# TiSnS4 (single layer) and biaxial strain in its plane: a step-by-step search for a wanted mean nearest-neighbour distance

Our question is at what biaxial strain in its plane the mean nearest-neighbour distance of TiSnS4 (single layer) reaches 2.490 Å, allowing a tolerance of 0.002 Å. To answer it, we run calculations with PW91 in SIESTA. Only -2.4, -1.2, 0, +1.2 and +2.4 % are available as settings for the runs, and any answer must be chosen from among them.

We begin with a first run at -2.4 %, which gives 2.481 Å. Because the current value is too low, we need to push it the other way. Here a basic physical fact helps: stretching a crystal usually moves its atoms apart. Following it, we choose 0 % and obtain 2.499 Å.

From a linear estimate based on the latest two runs, the target should be reached at about -1.2 %. We choose -1.2 % as the nearest setting and obtain 2.490 Å. That result is close enough to the target, 2.490 Å, and the search ends after three runs.